# A search of crystals that contain nickel for a given elastic constant C44

The question in this section is which of 12 crystals that contain nickel has an elastic constant C44 of 72.2 GPa, to within 3.0 GPa. The elastic constant C44 was calculated one candidate at a time with SevenNet-l3i5 in SevenNet. For each of the candidates, the volume per atom is known from previous calculations. These values are given below.

```
candidate    structure  volume per atom (Å³)
MnFe3CoNi3       P-4m2                 11.00
Fe3NiPtRu         P4mm                 12.71
Fe2Ni5Pt        P4/mmm                 11.76
Ni2PtSn        Heusler                 14.12
Ni3Cu3Sn2         R-3m                 13.70
ZnCdNiSn          P3m1                 19.65
Ni3PtSi2Ge2       P4mm                 13.33
MnFeNi3Pt3        P4mm                 13.21
NiRu5            P-3m1                 13.74
AlNiCu2        Heusler                 12.01
CoNiGe4           R-3m                 14.96
Mn3Ni3GeP2         P-6                 11.87
```

For crystals that contain nickel, earlier results suggest that a larger volume per atom usually goes with a lower elastic constant C44. This trend helped to decide which candidate to try next.

First, MnFe3CoNi3 was calculated, and the result is 115.0 GPa. As this is too high, a crystal with a larger volume per atom was needed, and Ni3Cu3Sn2, at 13.70 Å³, gives 9.9 GPa. Based on a straight line through the last two results, the volume per atom needed is about 12.10 Å³. The closest remaining candidate is AlNiCu2 (12.01 Å³), giving 99.8 GPa. A linear estimate based on the last two results suggests a volume per atom of about 12.53 Å³. Of the remaining crystals, Fe3NiPtRu (12.71 Å³) lies nearest to this, and its result is 92.5 GPa. The value is above the target, so the next candidate has a larger volume per atom. This is Ni3PtSi2Ge2 (13.33 Å³), which gives 39.1 GPa. The last two results give a linear estimate of about 12.95 Å³ for the volume per atom. Among those left, MnFeNi3Pt3 comes nearest at 13.21 Å³, and its result is 73.9 GPa. The result is within the tolerance of the target, which means this is the crystal being looked for. The search took six runs.